Tuning the density of CoRu3Mo3 (R3m) through the biaxial strain in the (0001) plane

The aim of this part of the work was to locate the biaxial strain in the (0001) plane for which the density of CoRu3Mo3 (R3m) equals 10.525 g/cm³ within a tolerance of 0.040 g/cm³. The calculations were carried out with PET-OMat-S in UPET. Since runs are possible only at -1.5, 0, +1.5 and +3 %, the answer is restricted to these values.

The first calculation, at 0 %, gives 10.814 g/cm³. It is known that stretching a crystal usually lowers its density. As the current result was too high, this pointed to +1.5 % as the next setting, and the run there gave 10.607 g/cm³. Because the value moved towards the target but fell short, we went on to +3 %, where the calculation yields 10.402 g/cm³. Between the neighbouring settings +1.5 % and +3 % the result passes the target of 10.525 g/cm³, yet neither setting gives a value within the tolerance, so the search concluded without a match. The nearer result belongs to +1.5 % (10.607 g/cm³), and interpolating linearly suggests the target would be met at about +2.1 %.